At which biaxial strain in the (0001) plane does the density of states near the Fermi level of HfNb3O8 (R-3m) come to 0.792 states/eV per atom, within 0.010 states/eV per atom? Runs with MS-B86bl in VASP were made to find out. The crystal structures had been relaxed with r2SCAN beforehand. Only the settings -2, -1, 0, +1 and +2 % were available for the runs.

The run at −2 % came first and gave 0.906 states/eV per atom. With the first run already at the end of the available settings and its result too high, only one side was left to search. The run at 0 % followed and gave 0.795 states/eV per atom. The result fell within the tolerance, and no further runs were needed.